Which biaxial strain in the (10-10) plane gives ScInN2 (R-3m) the wanted mean nearest-neighbour distance

This search finds the biaxial strain in the (10-10) plane that gives ScInN2 (R-3m) a mean nearest-neighbour distance of 2.2424 Å, within 0.0008 Å. Each run is a PET-OMAD-S+D3(BJ) calculation in UPET 0.3.1. The accessible settings are limited to 0, +1, +2 and +3 %.

The first run, at +3 %, gives 2.2255 Å. Starting from an end of the range gave a value that was too low. All remaining settings lie on one side, and +1 % is next. The result is 2.2362 Å. Drawing a straight line through the last two points puts the target near -0.2 %. At 0 %, the nearest available setting, the value is 2.2421 Å. The result lies close enough to 2.2424 Å, within the tolerance, and the search is complete.